Let's find, for Mo (bcc), the biaxial strain in the (001) plane at which the Drude plasma energy is 8.688 eV, allowing 0.020 eV either way. The calculations are done with PBEsol in the unnamed plane-wave code. The runs available to us cover -1.6, -0.8, 0, +0.8 and +1.6 %, and nothing in between.

The first run, at -1.6 %, gives 9.046 eV. Look at where we started: an end of the range, and the value was already too high. Only one direction is left, so we go to -0.8 %, which gives 8.940 eV. Put a straight line through the last two results and it crosses the target around +1.10 %. The closest setting on offer is +0.8 %, which gives 8.693 eV. Here the result is inside the tolerance, and the search is done after three runs.